I looked for a minimum optical phonon frequency of 55 cm⁻¹, within 2 cm⁻¹, among 14 crystals of space group Cm that contain arsenic. Each candidate was calculated in turn, using PET-OMat-S in UPET.

Here are the candidates with their known mean atomic masses:

| candidate | mean atomic mass (u) |
|---|---|
| Al2Ga4As5P | 62 |
| Al3Ga3As2N4 | 41 |
| Al6SbAs5 | 55 |
| Al4InAs2P3 | 47 |
| Ga6SbAs5 | 76 |
| Al5As2P3 | 38 |
| AlGa2As3 | 65 |
| Al4Ga4AsN7 | 35 |
| Ga4Sb4As3P5 | 72 |
| AlIn6Sb2As5 | 95 |
| NbVAs4 | 74 |
| In6SbAs5 | 99 |
| Al3Ga3Bi2SbAs3 | 88 |
| AlIn4BAs5P | 75 |

Among crystals of space group Cm that contain arsenic, a higher mean atomic mass mostly goes with a lower minimum optical phonon frequency. That guides the choice here.

The first run was for Ga4Sb4As3P5. It gave a minimum optical phonon frequency of 40 cm⁻¹. That is too low, so I picked a crystal with a lower mean atomic mass: Al2Ga4As5P, at 62 u. It gave 55 cm⁻¹. That matches 55 cm⁻¹ within the tolerance. This is the one. It took two runs.